The aim is to find the biaxial strain in the (11-20) plane at which the mean nearest-neighbour distance of Zn2CdHgSe4 (P3m1) reaches 2.5519 Å, within 0.0020 Å. Calculations with PBE in VASP are used. Calculations are available only at -1, 0, +1 and +2 %.

Starting at 0 %, the result is 2.5433 Å. The value so far is too low. Since stretching a crystal usually moves its atoms apart, the next setting is +1 %, which gives 2.5522 Å. This lies within the tolerance, and the search is complete.